## How the biaxial strain in the (010) plane sets the volume per atom of TiO2 (Pbca)

Using LAMMPS with rigid-ion Morse, we search for the biaxial strain in the (010) plane at which the volume per atom of TiO2 (Pbca) comes to 11.002 Å³ within 0.010 Å³. The choice is restricted to the settings -0.8, 0, +0.8 and +1.6 %, since runs are possible at these values only.

Our first run is at 0 % and gives 10.811 Å³. So far the value is too low. Since stretching a crystal usually gives it more volume, the next run moves to the side that this points to, with +1.6 %, and gives 11.006 Å³. The result falls within the tolerance, which completes the search in two runs.